Our candidates are 9 crystals that contain tin. The goal is a minimum direct gap of 1.04 eV, within 0.08 eV. Each calculation uses PBEsol in VASP and covers one crystal. The mean atomic mass is already known for every candidate. Here it is:

```
candidate          mean atomic mass (u)
SnSiO4 (I4_1/a)                   35.13
SiSn2PbO8 (I-4m2)                 50.06
NiSnO3 (R3c)                      45.08
Sn2Pb3Te4Se (Cm)                 144.84
Si2GeSnO8 (P-1)                   31.29
MgSnO2 (Pmmn)                     43.75
ZnSnP2 (I-42d)                    61.51
CaSnNCl (R3m)                     52.06
Sc2SnPbO6 (R32)                   51.18
```

To choose, we use what earlier results show for crystals that contain tin. Those with a higher mean atomic mass mostly have a smaller minimum direct gap.

The first candidate is NiSnO3. Its minimum direct gap comes out as 0.23 eV.

This is too low, so we go to a crystal with a lower mean atomic mass. That is Si2GeSnO8, with 31.29 u. Its result is 2.46 eV.

From the last two results, a straight line points to a mean atomic mass of roughly 40.07 u. We take MgSnO2, with 43.75 u, as the closest. It gives 1.66 eV.

So far the results point to a window. The wanted crystal should have its mean atomic mass between 43.75 u and 45.08 u. That follows from the data and from the rule we searched by. But no untried candidate sits in that window, so the search closes empty. Closest so far: MgSnO2, with 1.66 eV.